Goal: the biaxial strain in the (001) plane at which the band gap of Na2S (antifluorite) reaches 2.185 eV, within 0.010 eV. Calculations with LDA in Elk answer this. All calculations use structures relaxed with PBEsol. At present, runs can be done only at -2, -1, 0, +1 and +2 %.

The first run, at -1 %, gives 2.344 eV. The value is too high, but a single run cannot tell which way to move. At 0 % we get 2.310 eV. Right direction, too short a step. We continue to +2 % and get 2.182 eV. This meets the target: +2 %, with 2.182 eV, after three runs. Exactly 2.185 eV would follow at about +1.95 %, interpolating between the runs.